To find the share of Si replaced by Ge at which Si (C2/m) has a lattice parameter c of 6.3851 Å within 0.0200 Å, runs at several settings are calculated with r2SCAN in VASP. Calculations are available only at 0, 37.5, 62.5, 75 and 100 %.

The first run, at 75 %, gives 6.5072 Å.

As the value exceeds the target and the direction is not yet known, the next run is at 100 %. It gives 6.6053 Å.

The last two runs, joined by a straight line, point to about 44 %. The nearest setting on offer is 37.5 %. It gives 6.4276 Å.

The last step helped but fell short, so 0 %, further on, comes next. It yields 6.3325 Å.

No available setting meets the target of 6.3851 Å. Its value lies between the results for the neighbouring settings 0 % and 37.5 %, but both miss the tolerance. The nearest is 37.5 %, at 6.4276 Å, and a linear interpolation places the target at about 21 %.

The table below lists all of these runs in the order in which they were made.

```
share replaced (%)	c (Å)
75	6.5072
100	6.6053
37.5	6.4276
0	6.3325
```